At what strain along [110] under uniaxial stress does the band gap of SiC (zinc blende) reach 0.887 eV, within 0.020 eV? Calculations with PBEsol in GPAW answer this. Only 0, +1.2, +2.4 and +3.6 % are open to calculation.

We start at 0 % and get 1.242 eV.

The result is too high, and the first run sat at the edge of the range. So only one direction is left. Running +2.4 % gives 1.012 eV.

Assuming a straight line through the last two runs, the target falls at about +3.7 %. The nearest setting, +3.6 %, gives 0.888 eV.

That is within the tolerance, so no further run is needed. Total: three runs.

Here are all the runs, in the order they were done.

| strain (%) | band gap (eV) |
|---|---|
| 0 | 1.242 |
| 2.4 | 1.012 |
| 3.6 | 0.888 |